Calculations with r2SCAN+D3(BJ) in the unnamed plane-wave code are used to find the share of Ge replaced by Sn for which SiGe3O8 (C2/m) attains a band gap of 3.276 eV, to within 0.050 eV. The settings considered here are restricted to 0, 33.3, 66.7 and 100 %.

The search is begun at 100 %, where 2.230 eV is found. The first calculation used the setting at one end of the range and gave a value below the target. The search was accordingly restricted to the remaining side, where 66.7 % yielded 2.505 eV.

Although the value moved toward the target, it did not reach it, and the search is continued at 33.3 %, which gives 2.803 eV. Since the target was approached but not reached, the setting is moved further, to 0 %, resulting in 3.311 eV. This lies within the tolerance, and the search was concluded after four runs.